The strain along [0001] under uniaxial stress at which Mg5ZnTe6 (P-31m) attains a prescribed volume per atom

The target is a volume per atom of 25.861 Å³ for Mg5ZnTe6 (P-31m), with a tolerance of 0.030 Å³. The strain along [0001] under uniaxial stress is varied between runs, each calculated with r2SCAN+rVV10 in the unnamed plane-wave code. At settings other than -2, -1, 0, +1 and +2 %, no runs could be done.

The calculation at 0 % serves as a starting point and gives 25.581 Å³.
The current result is too low, and stretching a crystal usually gives it more volume. This fixes the side on which the next setting is chosen. At +1 % the calculation gives 25.721 Å³.
A linear estimate from the last two results places the target near +2.0 %. The run is made at +2 %, the closest available setting, and yields 25.865 Å³.
With this value the tolerance is met, and the search is complete.